Finding the biaxial strain in the (001) plane that gives BaAsF (Cmcm) a chosen in-plane stress

We want to find the biaxial strain in the (001) plane at which BaAsF (Cmcm) has an in-plane stress of 2.0 GPa, with a tolerance of 0.2 GPa. To do this, we run SG4 calculations in VASP at several settings. Runs were not possible at arbitrary settings. We could use -2, -1, +1 and +2 % and no others.

To start, we try -1 %, which gives -1.1 GPa. The result so far is too low. Since more stretching needs more tensile stress, the next setting should lie on the side that corrects this, so we ran +1 %, which gave 1.0 GPa. From a linear estimate based on the last two runs, about +2.0 % should reach the target. The closest setting available is +2 %, giving 1.9 GPa. This meets the target: at +2 %, the value is 1.9 GPa. The search took three runs.